## Tuning the electron affinity of AlN (zinc blende) through the thickness of a film with (110) faces

The aim is to find the thickness of a film with (110) faces at which the electron affinity of AlN (zinc blende) reaches 3.16 eV within 0.03 eV. Each run uses PBE in Quantum ESPRESSO. Only the settings 4.7, 7.8, 10.9 and 14 Å are available for calculation.

Run 1 is at 14 Å and gives 2.96 eV. A value that is too low at the end of the range leaves only one direction open. This was the case for the first run. The next run used 10.9 Å. The calculation gave 3.04 eV. The change was in the right direction but too small. A run further on, at 7.8 Å, gives 3.18 eV. The target is met within the tolerance. The search ends with this run.